## Targeting a given maximum zone-centre phonon frequency without LO shift within crystals that contain caesium

The search covers 11 crystals that contain caesium, looking for a maximum zone-centre phonon frequency without LO shift of 197 cm⁻¹ with a tolerance of 20 cm⁻¹. Each candidate is calculated separately with SevenNet-0+D3(BJ) in SevenNet 0.13.0.

Earlier calculations provide the mean nearest-neighbour distance of all candidates, as summarized below.

| candidate | mean nearest-neighbour distance (Å) |
|---|---|
| Cs3Na3Br2O2 (Fmmm) | 2.7490 |
| CsLiMn3O6 (C2) | 2.0274 |
| CsLiBi2O6 (R32) | 2.2269 |
| Cs2CdS2O6 (R-3m) | 1.9085 |
| CsBaI3 (cubic perovskite) | 3.5705 |
| Cs2Cu2Br3Cl3 (Cm) | 2.6792 |
| Cs2GePbO4 (C2) | 2.1777 |
| Cs4TaBiF12 (P-3m1) | 2.2956 |
| CsRbS (P4/nmm) | 3.2728 |
| Cs2PdF6 (Fm-3m) | 2.2294 |
| CsCdCl3 (cubic perovskite) | 2.8586 |

Among crystals that contain caesium, a larger mean nearest-neighbour distance mostly goes with a lower maximum zone-centre phonon frequency without LO shift, according to earlier results. The search uses this trend to pick the next candidate.

1. The first candidate is CsLiMn3O6, with a maximum zone-centre phonon frequency without LO shift of 561 cm⁻¹.
2. The next candidate, Cs3Na3Br2O2, has a larger mean nearest-neighbour distance of 2.7490 Å, chosen because the last result was too high. Its result is 371 cm⁻¹.
3. Joining the last two points by a straight line gives about 3.4098 Å as the mean nearest-neighbour distance for the target. Among those left, CsRbS at 3.2728 Å is nearest, with a result of 182 cm⁻¹.

This is the crystal that matches 197 cm⁻¹, found after three runs.